To find the strain along [001] under uniaxial stress that brings the minimum optical phonon frequency of SnO2 (rutile) to 117 cm⁻¹ (within 1 cm⁻¹), a series of SevenNet-0 calculations was run in SevenNet. Runs are available only at -3, -1.5, 0, +1.5 and +3 %.

Starting at -3 % yields 103 cm⁻¹. Run one was made at the end of the range and returned too low a value. That leaves settings on one side only. 0 % comes next and gives 110 cm⁻¹. The next setting comes from a straight line through the last two runs, which hits the target at roughly +3.0 %. Nearest available is +3 %, with 117 cm⁻¹. Since this is within tolerance, the search ends after three runs.

Each run discussed so far appears in the following table, listed in the order it was made.

| strain (%) | min. optical phonon at Γ (cm⁻¹) |
|---|---|
| -3 | 103 |
| 0 | 110 |
| 3 | 117 |